The task here is to find the biaxial strain in the (100) plane that brings the band gap of BaCoSO (Cmcm) to 1.213 eV, with a tolerance of 0.007 eV. The answer comes from calculations with PBEsol+U using VASP. The crystal structures were relaxed beforehand with PBE, a different method from the one used for these values. Calculations are available only at the following settings: -2, -1, 0, +1 and +2 %.

A first run at +1 % yields 1.194 eV. Too low, then. One result alone does not show the direction, so the next run is at −1 %. The result is 1.142 eV.

A linear estimate from the last two runs puts the target at about +1.7 %. The nearest setting we can use is +2 %, and it gives 1.229 eV. No available setting meets the target. The neighbouring settings +1 % and +2 % give results on either side of 1.213 eV, yet both fall outside the tolerance. The nearest is +2 %, with 1.229 eV, and linear interpolation between the two places the target at about +1.5 %.

All the runs discussed so far appear in the table below, listed in the order they were done.

| strain (%) | band gap (eV) |
|---|---|
| 1 | 1.194 |
| −1 | 1.142 |
| 2 | 1.229 |